For Ag3AsO3 (R3c), the goal is a volume per atom of 14.085 Å³ within 0.010 Å³, and the biaxial strain in the (0001) plane that gives it is sought through r2SCAN calculations in VASP. The available settings were limited to -0.75, 0, +0.75 and +1.5 %.

Starting at +1.5 %, the calculation gives 14.382 Å³.

With the value too high, the choice of the next setting follows from the fact that stretching a crystal usually gives it more volume. It is 0 %, with a result of 14.184 Å³.

According to a straight line through the two latest runs, the target should be met near -0.75 %. The nearest setting, -0.75 %, gives 14.090 Å³.

This is within the tolerance, and the search ends after three runs.

For reference, each run described above appears in the following table, in order of execution.

| strain (%) | volume per atom (Å³) |
|---|---|
| 1.5 | 14.382 |
| 0 | 14.184 |
| -0.75 | 14.090 |